The search concerns 11 crystals that contain tantalum, and the goal is a density of states near the Fermi level of 0.495 states/eV per atom, within 0.020 states/eV per atom. With HSE06 in the unnamed plane-wave code, the candidates are calculated one at a time. Before these calculations, all structures were relaxed with r2SCAN.

Already available for all candidates is the mean atomic mass, listed in the following table.

| candidate | mean atomic mass (u) |
|---|---|
| Ta3Pd2 (I4/mmm) | 151.1 |
| Ta2NbMo3 (P4/mmm) | 123.8 |
| Ta2WN3 (Amm2) | 98.0 |
| TiTaIrMo (F-43m) | 129.2 |
| Ta2AlC (R3m) | 100.2 |
| Ta3WMo2 (P4/mmm) | 153.1 |
| Zr2TaGe2 (P4/mbm) | 101.7 |
| TaRu3Si2 (P4/mmm) | 90.1 |
| TaAl3Ru2 (P4mm) | 77.3 |
| Ta2VN3 (Amm2) | 75.8 |
| ZrTaMoSi6 (P2) | 59.6 |

Among crystals that contain tantalum, a higher mean atomic mass has mostly gone together with a higher density of states near the Fermi level in earlier results, and the search makes use of this.

A first calculation, for Zr2TaGe2, yields a density of states near the Fermi level of 0.310 states/eV per atom.

Below the target as it is, this result calls for a crystal with a higher mean atomic mass. The choice falls on TiTaIrMo, with 129.2 u, which gives 0.173 states/eV per atom.

Against expectation, the calculation for TiTaIrMo leads away from the target. Since the mean atomic mass does not account for everything, more candidates have to be tried. With the last value too low, Ta3WMo2 is taken next, as its mean atomic mass (153.1 u) is higher. The calculation yields 0.639 states/eV per atom.

Drawing a straight line through the last two points, one expects the target at a mean atomic mass of roughly 145.7 u. The nearest remaining crystal is Ta3Pd2, with 151.1 u, which yields 0.499 states/eV per atom.

Here the target of 0.495 states/eV per atom is met, and the crystal in question has been found after four runs.